Which of 16 point defects in crystals that contain tungsten has a change in volume per atom of -1.2 %, within 0.1 %? We calculate the change in volume per atom one candidate at a time with PBE+D3(BJ) in the unnamed code. We start from the distance to the site's neighbours of each candidate, which earlier calculations provide. These values appear in the table below.

| candidate | crystal structure | defect | mean distance to neighbours (Å) |
|---|---|---|---|
| WMoTe2Se2 | P3m1 | Bi-doped, cell of 24 atoms | 2.88 |
| WTeSe | P6_3mc | Mo-doped, −1.5% biaxial strain in the (0001) plane, cell of 24 atoms | 2.62 |
| WSeS | P3m1 | P-doped, cell of 48 atoms | 2.43 |
| WMo3Te7S | Pm | Cl-doped, cell of 48 atoms | 2.49 |
| WMo3S8 | Pmm2 | As-doped, cell of 24 atoms | 2.53 |
| W2Se3S | Cm | 8.33% Nb | 2.55 |
| WTeS | R3m | As-doped, cell of 36 atoms | 2.55 |
| W3MoTe8 | Pm | I-doped, cell of 24 atoms | 2.85 |
| WS2 | R3m | 7.14% Sb | 2.73 |
| NbW3Te8 | Pm | Sn-doped, cell of 48 atoms | 2.97 |
| NbWO4 | P-6m2 | Al-doped, cell of 24 atoms | 1.97 |
| W2Mo2Te5Se3 | Pm | Bi-doped, cell of 24 atoms | 2.85 |
| W2MoS6 | Cm | V-doped, cell of 36 atoms | 2.35 |
| W3MoTe4S4 | Pm | P-doped, cell of 24 atoms | 2.42 |
| W4Se5S3 | Cm | As-doped, cell of 24 atoms | 2.55 |
| WMo3SeS7 | P3m1 | Cl-doped, cell of 48 atoms | 2.51 |

For point defects in crystals that contain tungsten, earlier results link a larger distance to the site's neighbours to a larger change in volume per atom in most cases, and we pick candidates accordingly.

For Mo-doped WTeSe, the first candidate, we get -0.1 %. This is too high, so we move to a crystal with a smaller distance to the site's neighbours: V-doped W2MoS6, with 2.35 Å. It gives -1.2 %. So this crystal is the one we look for, found after two runs.